# Shear strain between [1-100] and [11-20] required for a specified mean nearest-neighbour distance in MoSeS (P-6m2)

For MoSeS (P-6m2), the shear strain between [1-100] and [11-20] is varied until the mean nearest-neighbour distance equals 2.4661 Å within 0.0005 Å. Each run is a SevenNet-0+D3(BJ) calculation in SevenNet 0.13.0. The set of permitted settings is 0, +1.8, +3.6 and +5.4 %. Runs outside this set are not possible.

A first calculation at 0 % returns 2.4699 Å. Result of the first run, made at an extreme setting: too high. This leaves settings on one side only. +3.6 % is run next and gives 2.4630 Å. A straight line through the last two runs reaches the target at about +2.0 %. The nearest available setting is +1.8 %, which gives 2.4664 Å. This is within tolerance of the target, and the search ends.